The question for AlSb (zinc blende) is at which pressure its lattice parameter a reaches 5.9870 Å, within 0.0090 Å. We answer it with PBEsol+D3 calculations in SIESTA 5.4.2. The settings available for runs are 0, 2, 4 and 6 GPa, and only those.

We start at 0 GPa and get 6.1592 Å. So far the result is too high. We know that pressure usually shortens the lattice parameters, so that points to 2 GPa as the next setting. It gives 6.0916 Å. The straight line through the two most recent runs hits the target around 5.1 GPa. At 6 GPa, the nearest available setting, we get 5.9807 Å. That result is within the tolerance, which wraps up the search after three runs.

Here is the full list of runs described above, in order:

| pressure (GPa) | a (Å) |
|---|---|
| 0 | 6.1592 |
| 2 | 6.0916 |
| 6 | 5.9807 |